### Screening crystals that contain gallium for a desired minimum direct gap

This section searches 9 crystals that contain gallium for one whose minimum direct gap equals 1.568 eV, allowing a deviation of 0.200 eV. Each candidate is calculated separately in the unnamed code with DD-RSH-CAM. Prior to these calculations, the crystal structures were relaxed with r2SCAN. The mean atomic mass of each candidate is already known and is listed in the following table.

| candidate | mean atomic mass (u) |
|---|---|
| GaSe (Pnnm) | 74.35 |
| NbGaO4 (C2/m) | 37.77 |
| GaIn3O6 (R3) | 51.02 |
| NbGaBr6 (R-3) | 80.26 |
| NbGaF6 (R-3) | 34.58 |
| Al2Ga3Sb5 (Imm2) | 87.19 |
| Al2Ga3As5 (Imm2) | 63.77 |
| Al2Ga3P5 (Imm2) | 41.80 |
| NbGaCl6 (R-3) | 46.92 |

The choice of candidates draws on earlier results for crystals that contain gallium, which indicate that a higher mean atomic mass mostly goes together with a smaller minimum direct gap.

Starting with NbGaCl6, the calculated minimum direct gap is 2.543 eV.

This value is too high, so a crystal with a higher mean atomic mass is considered next: GaIn3O6, whose mean atomic mass is 51.02 u. It gives 4.218 eV.

With GaIn3O6, the result diverged from the target in spite of the rule of thumb, which suggests that more than the mean atomic mass is involved. Since the result exceeds the target, the next candidate is chosen with a higher mean atomic mass. This is GaSe, with a mean atomic mass of 74.35 u, and its calculation yields 2.575 eV.

The result is above the target, which points to a crystal with a higher mean atomic mass. For NbGaBr6, with a mean atomic mass of 80.26 u, the value obtained is 1.500 eV.

This crystal is therefore the one that was sought, and the search ends after four runs.